This section looks for a crystal among 12 crystals that contain vanadium whose formation energy is -0.5066 eV/atom, within 0.0500 eV/atom. Candidates are calculated one after another with LDA in SIESTA. Each candidate's mean nearest-neighbour distance comes from earlier calculations and is shown in the following table.

```
candidate    structure  mean nearest-neighbour distance (Å)
V3Mo            P4/mmm                                 2.58
V6PN2             P312                                 2.00
V2In            I4/mmm                                 2.59
TiTaVSi6            P2                                 2.50
NbVS4            P-6m2                                 2.39
Ta3Nb2VN6           P3                                 2.03
VSn2Te3SeS2       P3m1                                 2.68
VPt2Se6          P-3m1                                 2.50
VW2MoSi8          P2/m                                 2.55
Ta2VCN2           Amm2                                 1.99
NbVC              P2/m                                 2.05
VMoTe2Se2        P-6m2                                 2.60
```

The choice of candidates follows a pattern seen in earlier results for crystals that contain vanadium: a larger mean nearest-neighbour distance mostly comes with a higher formation energy.

The first candidate is Ta3Nb2VN6, and its formation energy comes out as -1.7942 eV/atom. With the result too low, VSn2Te3SeS2 follows, having a larger mean nearest-neighbour distance of 2.68 Å. It gives -0.3272 eV/atom. Following a straight line through the previous two results, a mean nearest-neighbour distance of about 2.60 Å should hit the target. The candidate nearest to that is VMoTe2Se2 (2.60 Å), giving -0.4450 eV/atom. Drawing a straight line through the last two points, the target lies near a mean nearest-neighbour distance of 2.56 Å. The closest candidate left is VW2MoSi8, at 2.55 Å, with a result of -0.5022 eV/atom. Here the search is complete. This is the crystal that matches -0.5066 eV/atom.